The question is which biaxial strain in its plane gives Ga4Se3S (single layer) a minimum direct gap of 2.78 eV, allowing a deviation of 0.02 eV. I answer it with GPAW, at the SCAN level. The structures used here had been relaxed beforehand with PBEsol, not with the method of the calculations themselves. The available settings are limited to -1, -0.5, 0, +0.5 and +1 %. No other settings can be run.

I start at 0 % and obtain 2.68 eV. That is too low, and one run does not show which way to go, so I make a second run at -1 %. It gives 2.86 eV. On a straight line through the last two runs the target lies at about -0.56 %, so I go to -0.5 %, the nearest setting on offer. It gives 2.78 eV. This result lies close enough to 2.78 eV, and the search ends after three runs.